The goal is the pressure that brings the lattice parameter c of Rh (hcp) to 4.3858 Å, within 0.0020 Å. We calculate with MEAM in LAMMPS. For this question, the data set offers runs at 0, 1.5, 3, 4.5 and 6 GPa and nowhere else.

Starting at 0 GPa, the calculation gives 4.4094 Å. So far the result is too high. Because pressure usually shortens the lattice parameters, the next run uses 1.5 GPa and obtains 4.4011 Å. The last two runs, joined by a straight line, point to about 4.3 GPa. The closest available setting, 4.5 GPa, gives 4.3852 Å. This value falls within the tolerance of the target, so the search ends here after three runs.